Debye temperature across a set of crystals of two elements

Using PW91 in VASP 6.6.1, the Debye temperature of 9 crystals of two elements is calculated one candidate at a time until one lies within 40 K of 802 K. For all candidates, the mean atomic mass is known in advance:

| candidate | structure | mean atomic mass (u) |
|---|---|---|
| SiC | rock salt | 20.05 |
| Bi5Sb3 | R3m | 176.27 |
| ScN | rock salt | 29.48 |
| CrSi2 | P6_222 | 36.06 |
| SiC | zinc blende | 20.05 |
| GeTe | R3m | 100.11 |
| Ni3Ge | Cu3Au type | 62.18 |
| AuPt | P4/mmm | 196.03 |
| AlAs | wurtzite | 50.95 |

Earlier results for crystals of two elements show that those with a higher mean atomic mass mostly have a lower Debye temperature. This trend guides the choice of candidates.

The first candidate is ScN, with a Debye temperature of 883 K. This lies above the target. With its higher mean atomic mass of 36.06 u, CrSi2 is calculated next and gives 793 K. This result lies within the tolerance, so this crystal is the one looked for.